At which strain along [0001] under uniaxial stress does the volume per atom of CrAgS2 (R3m) reach 18.231 Å³, within 0.010 Å³? Calculations with r2SCAN in VASP 6.6.1 answer the question. Calculations are available only at -2, -1, 0, +1 and +2 %.

The calculation at 0 %, the first in the series, gives 18.286 Å³. So far the value is too high. It is known that stretching a crystal usually gives it more volume, and this points to -2 % as the next setting. The calculation there gives 18.178 Å³.

The last two runs, joined by a straight line, point to about -1.0 %. The nearest setting on offer is -1 %. It gives 18.230 Å³. The target is reached within the tolerance, and the search finishes here.